Tuning the lattice parameter c of HfCo2Si2 (I4/mmm) by pressure

This search finds the pressure for which HfCo2Si2 (I4/mmm) reaches a lattice parameter c of 9.403 Å, with a tolerance of 0.010 Å. Runs use PBE in VASP. The answer must come from runs at 0, 4, 8, 12 and 16 GPa, since these are the only settings that can be computed.

Starting at 8 GPa gives 9.496 Å. The current value is too high, and pressure usually shortens the lattice parameters. The search therefore moves to 12 GPa. The result there is 9.447 Å.

A straight-line estimate gives about 15.6 GPa. The nearest setting, 16 GPa, yields 9.400 Å. The result lies within the tolerance, and no further runs are needed.

The table below lists all runs described above, in the order in which they were made.

\begin{tabular}{lr}
\hline
pressure (GPa) & c (Å) \\
\hline
8 & 9.496 \\
12 & 9.447 \\
16 & 9.400 \\
\hline
\end{tabular}